Task: among 11 films with (100) faces that contain selenium, find one with an electron affinity of 4.887 eV, within 0.070 eV. Method: HSE06. Program: VASP. One candidate per run. Before these calculations, the structures had been relaxed with PBEsol. The band gap of every candidate is known from earlier calculations:

```json
[
  {"candidate": "ZnCd2SeS2(100)", "crystal structure": "Imm2", "film": "8.1 Å", "band gap (eV)": 2.8},
  {"candidate": "Hf2Ti2SeO7(100)", "crystal structure": "–", "film": "8 Å, Se at the surface", "band gap (eV)": 3.9},
  {"candidate": "ZrHfSe4(100)", "crystal structure": "I-4m2", "film": "5.3 Å", "band gap (eV)": 1.6},
  {"candidate": "Cd2Hg3Te4Se(100)", "crystal structure": "Imm2", "film": "9.1 Å", "band gap (eV)": 1.6},
  {"candidate": "RbLiSe(100)", "crystal structure": "P4/nmm", "film": "20.5 Å", "band gap (eV)": 3.0},
  {"candidate": "Pb3TeSeS(100)", "crystal structure": "I4mm", "film": "6.5 Å", "band gap (eV)": 0.9},
  {"candidate": "SnPb4Se5(100)", "crystal structure": "I4/mmm", "film": "4.3 Å", "band gap (eV)": 1.9},
  {"candidate": "Mg3TeSeS(100)", "crystal structure": "Imm2", "film": "6.4 Å", "band gap (eV)": 3.0},
  {"candidate": "Te5Se(100)", "crystal structure": "C2", "film": "5.9 Å", "band gap (eV)": 0.6},
  {"candidate": "SnPb2TeSe2(100)", "crystal structure": "Imm2", "film": "4.4 Å", "band gap (eV)": 1.6},
  {"candidate": "Pb3Se2S(100)", "crystal structure": "Immm", "film": "8.5 Å", "band gap (eV)": 1.7}
]
```

For films with (100) faces that contain selenium, earlier results link band gap and electron affinity. A larger band gap mostly comes with a smaller electron affinity. The choice below follows this.

The search starts with ZnCd2SeS2(100). Result: 3.731 eV. The last result is too low, so the search moves to a smaller band gap. Cd2Hg3Te4Se(100) (1.6 eV) gives 4.014 eV. This is too low. The next choice is Te5Se(100), whose band gap is smaller, at 0.6 eV. It gives 4.932 eV. This crystal meets the target. The search is complete.